# Band gap of Li3Ag2F5 (Immm) as a function of biaxial strain in the (001) plane

The biaxial strain in the (001) plane at which Li3Ag2F5 (Immm) attains a band gap of 1.41 eV, within 0.01 eV, is sought through calculations with r2SCAN in the unnamed code. All structures are those obtained by prior relaxation with PBEsol. The runs are restricted to -1.6, -0.8, 0, +0.8 and +1.6 %.

The search starts at −0.8 %, with 1.28 eV. This is too low, and the direction is not yet known, so a second run is made at −1.6 %, giving 1.20 eV. A linear estimate places the target at about +0.50 %. The run at the nearest setting, +0.8 %, yields 1.41 eV. This meets the target within the tolerance and concludes the search.